### Search over the biaxial strain in the (100) plane for a target density in Li2FeO3 (Cmc2_1)

At which biaxial strain in the (100) plane does Li2FeO3 (Cmc2_1) attain a density of 2.925 g/cm³ (tolerance 0.005 g/cm³)? This is addressed with PET-OMat-S calculations performed in UPET. Calculations are available only at the following settings: -1, 0, +1 and +2 %.

Starting at +2 %, the calculation returns 2.852 g/cm³.

The result so far is too low. Given that stretching a crystal usually lowers its density, +1 % is chosen next and yields 2.888 g/cm³.

Taking the last two results as linear gives about 0.0 % for the target. The nearest available setting is 0 %, with 2.925 g/cm³.

The target of 2.925 g/cm³ is thus reached within tolerance after three runs.